Searching among crystals that contain tin for a target elastic constant C44

Which of 10 crystals that contain tin has an elastic constant C44 of 19 GPa, to within 1 GPa? To answer this, the elastic constant C44 is calculated with PET-MAD-S 1.6 in UPET for one candidate at a time.

Previous calculations supply the following values of the mean nearest-neighbour distance for the candidates.

| candidate | structure | mean nearest-neighbour distance (Å) |
|---|---|---|
| NaSnBr2F | P4/mmm | 2.7989 |
| Cs4TiSnCl12 | P4/mmm | 2.6816 |
| Sn2SN | P4/mmm | 2.6665 |
| Ni3Sn2Te2 | R-3m | 2.5863 |
| Mg2SnPCl3 | P4/mmm | 2.7073 |
| Hf2GeSnC2 | P3m1 | 2.2192 |
| HfSnC2 | P-4m2 | 2.1802 |
| Si5Ge6Sn | P3m1 | 2.4239 |
| InAu3Sn4 | P-3m1 | 2.8533 |
| Ge3Sn3P6N2 | P-6 | 2.1364 |

Earlier results for crystals that contain tin show that those with a larger mean nearest-neighbour distance mostly have a lower elastic constant C44, and this guides the choice of candidates.

The first calculation, for NaSnBr2F, gives an elastic constant C44 of 1 GPa. This result is too low, so a crystal with a smaller mean nearest-neighbour distance is taken next: Si5Ge6Sn, with a mean nearest-neighbour distance of 2.4239 Å. It gives 37 GPa. A straight line through the preceding two results meets the target at a mean nearest-neighbour distance of approximately 2.6114 Å. The candidate closest to this is Ni3Sn2Te2, with 2.5863 Å, and it yields 42 GPa. The result for Ni3Sn2Te2 has moved away from the target, contrary to the rule of thumb, which indicates that the mean nearest-neighbour distance is not the only factor involved. The search nonetheless continues. Since the value exceeds the target, the next candidate should have a larger mean nearest-neighbour distance. The choice falls on Mg2SnPCl3 (2.7073 Å), which gives 19 GPa. The result matches the target of 19 GPa, so this crystal is the one sought.